Which of 11 crystals of four elements has a volume per atom of 16.42 Å³, within 0.20 Å³? The volume per atom is calculated with LAK in VASP, one candidate at a time. The mean atomic mass of each candidate is already known and is listed below.

| candidate | structure | mean atomic mass (u) |
|---|---|---|
| KYTi2O6 | Amm2 | 32 |
| Ba2BiSbO6 | C2/m | 70 |
| V4WMoO16 | C2 | 34 |
| YAl2GaN4 | Cm | 34 |
| KScHf2O6 | Pmm2 | 54 |
| AlGaIn2N4 | Cm | 48 |
| SrCaTi2O6 | Fm-3m | 32 |
| Mg4SiSnO8 | F-43m | 27 |
| BaCdC2O6 | R-3m | 37 |
| HfTiSn2O8 | C2/m | 49 |
| TiTaNb2Re4 | P2/m | 145 |

Previous results for crystals of four elements point to a simple pattern. Where the mean atomic mass is higher, the volume per atom is mostly larger as well, and the search follows that.

The search opens with YAl2GaN4, and the result is 12.75 Å³. Since the value falls short, we turn to Ba2BiSbO6, with a higher mean atomic mass of 70 u. The result is 16.07 Å³. Below target. Next is TiTaNb2Re4, chosen for its higher mean atomic mass (145 u), and it gives 16.38 Å³. That is a match, which ends the search after three runs.